Our aim was to identify, among 14 crystals that contain boron, a crystal with a Drude plasma energy of 5.59 eV to within 0.20 eV. Each candidate's Drude plasma energy was calculated in turn with PBEsol in the unnamed plane-wave code. The table below lists the Fermi velocity of the candidates, taken from calculations carried out earlier.

| candidate | mean Fermi velocity (×10⁵ m/s) |
|---|---|
| NbVBC (R3m) | 3.7 |
| Ta2B (CdI2 type) | 4.0 |
| Zr2BC (P-3m1) | 5.2 |
| TiB (Cmcm) | 3.7 |
| MoB (WC type) | 4.2 |
| HfVB2 (P4/mmm) | 6.2 |
| TiVB2 (P4/mmm) | 5.9 |
| ZrHfSiB (P4/mmm) | 6.8 |
| Hf2BC (R-3m) | 6.0 |
| TaB2 (P6/mmm) | 8.9 |
| LuB2 (P6/mmm) | 6.9 |
| HfTiB2 (P4/mmm) | 6.2 |
| ZrVB2 (P4/mmm) | 6.2 |
| InBP2 (R-3m) | 9.6 |

Among crystals that contain boron, a higher Fermi velocity has generally gone together with a higher Drude plasma energy in earlier results, so the search was steered accordingly.

1. The first candidate was LuB2, whose Drude plasma energy came out as 5.91 eV.
2. This is too high, so we turned next to a crystal with a lower Fermi velocity, namely ZrHfSiB, whose Fermi velocity is 6.8 ×10⁵ m/s. It gave 5.45 eV.

This brought the search to an end after two runs: ZrHfSiB gives 5.45 eV, as close to 5.59 eV as required.